# Searching crystals that contain tellurium for a given bulk modulus

Which of 11 crystals that contain tellurium has a bulk modulus of 53 GPa, within 1 GPa? The bulk modulus was calculated for one candidate at a time with PET-OMat-S in UPET 0.3.1.

Earlier calculations provide the volume per atom for every candidate, as given in the following table.

| candidate | structure | volume per atom (Å³) |
|---|---|---|
| Zn5Te2S3 | R3m | 23.8 |
| Hg5Te2S3 | I-4m2 | 30.7 |
| Zn3TeSeS | P3m1 | 24.4 |
| Na2BiSbTe4 | C2/m | 33.1 |
| Cd12Te2SeS9 | P31m | 28.0 |
| CdAg2SiTe4 | Ama2 | 32.9 |
| Zn2HgTe3 | I-4m2 | 31.8 |
| GaAgTe2 | P-4m2 | 31.8 |
| Al2GaIn5Te8 | C2 | 32.6 |
| Hg8Te3SeS4 | P3m1 | 31.1 |
| Mn3Cd2Te5 | R3m | 33.8 |

The selection is guided by earlier results for crystals that contain tellurium: in these, a larger volume per atom mostly goes with a lower bulk modulus.

The value obtained for Hg5Te2S3, the starting candidate, is 42 GPa. The next candidate is Cd12Te2SeS9, selected for its smaller volume per atom of 28.0 Å³, since the previous value was too low. Its result is 48 GPa. To raise the result, a candidate with a smaller volume per atom is needed. Zn3TeSeS, at 24.4 Å³, gives 53 GPa. The value 53 GPa obtained for Zn3TeSeS satisfies the target, so no further candidates are calculated.